We search 10 crystals of three elements for an elastic constant C44 of 27 GPa. The tolerance is 4 GPa. Candidates are calculated one after the other with SevenNet-l3i5 in SevenNet. The table lists the volume per atom of each candidate, taken from earlier calculations.

```
candidate  structure  volume per atom (Å³)
Ga6As5P         P3m1                 23.22
Co2Ni5Pt      P4/mmm                 11.48
Zn5Te4Se       I-4m2                 28.32
Ge3Sn3N8        R-3m                 12.00
PbGeO3           R3c                 11.83
AlGa4N5         R-3m                  9.49
Pd4Si3Ge          R3                 14.76
Ta2NbC3           P3                 12.10
SnS2O6          Pa-3                 15.43
ZnHgSe2         P3m1                 27.15
```

For crystals of three elements, volume per atom and elastic constant C44 mostly move in opposite directions in earlier results. A larger volume per atom therefore suggests a lower elastic constant C44. The search begins with ZnHgSe2, which gives 14 GPa. Below the target, the search moves to a smaller volume per atom and takes SnS2O6 (15.43 Å³). This gives 35 GPa. Since the value is too high, we try Ga6As5P. Its volume per atom of 23.22 Å³ is larger. The result is 27 GPa. This is the crystal sought. In total, three runs were made.